We want to find the strain along [100] under uniaxial stress at which FeCoNiPd (Pmmm) has a Fermi velocity of 3.645 ×10⁵ m/s, give or take 0.006 ×10⁵ m/s. To find it, we run PBE calculations in FLEUR MaX-R8.1. Before these calculations, all structures were relaxed with PBEsol. The available settings are limited to -3, -2, -1 and 0 %.

Starting at 0 %, the result is 3.532 ×10⁵ m/s.

The value from the first run, made at one end of the range of settings, is too low. The remaining candidates all lie on one side of it. Taking -2 % next, we get 3.618 ×10⁵ m/s.

The last two runs, joined by a straight line, put the target at roughly -2.6 %. At -3 %, the closest setting to that, the result is 3.644 ×10⁵ m/s.

This lies within the tolerance around the target of 3.645 ×10⁵ m/s, and the search stops after three runs.

All the runs from this section are collected in the following table, in the order in which they were done.

| strain (%) | mean Fermi velocity (×10⁵ m/s) |
|---|---|
| 0 | 3.532 |
| -2 | 3.618 |
| -3 | 3.644 |